Using PBEsol in Quantum ESPRESSO 7.5, I calculate the defect formation energy of 11 point defects in crystals that contain silicon one at a time until one reaches 7.457 eV within 0.300 eV.

Earlier calculations provide the maximum shift of a host atom for all candidates, as follows.

| candidate | crystal structure | defect | max. shift of a host atom (Å) |
|---|---|---|---|
| Si3N4 | P6_3/m | N interstitial, cell of 29 atoms | 0.529 |
| Si2CO6 | C2 | C vacancy, cell of 35 atoms | 0.354 |
| FeSi | P2_13 | Fe vacancy, cell of 31 atoms | 0.190 |
| TiWSi2 | Pmm2 | W vacancy, cell of 31 atoms | 0.106 |
| SiO2 | P2_1 | Si vacancy (site 1 of 2), cell of 35 atoms | 0.901 |
| Zr3Si3N8 | R3 | N vacancy (next to 2 Si), cell of 27 atoms | 0.311 |
| Si7Ge | P-43m | Li interstitial, cell of 33 atoms | 0.085 |
| BaSi | Cmcm | Si vacancy, cell of 27 atoms | 0.157 |
| Cr6InSi | Pm-3 | In vacancy, cell of 31 atoms | 0.155 |
| HfTiSi4 | Amm2 | Ti-on-Si antisite (site 3 of 4), cell of 30 atoms | 0.099 |
| Si2Ge3Sn | Cm | Si-on-Ge antisite (next to 1 Ge, 1 Si and 2 Sn), cell of 36 atoms | 0.040 |

The choice follows what earlier results show for point defects in crystals that contain silicon, namely that the defect formation energy tends to rise with the maximum shift of a host atom.

The first candidate is the W vacancy in TiWSi2, with a defect formation energy of 1.815 eV.

The result is below the target. Next is the N interstitial in Si3N4, with a larger maximum shift of a host atom of 0.529 Å, which gives 7.162 eV.

This crystal meets the target, and I end the search.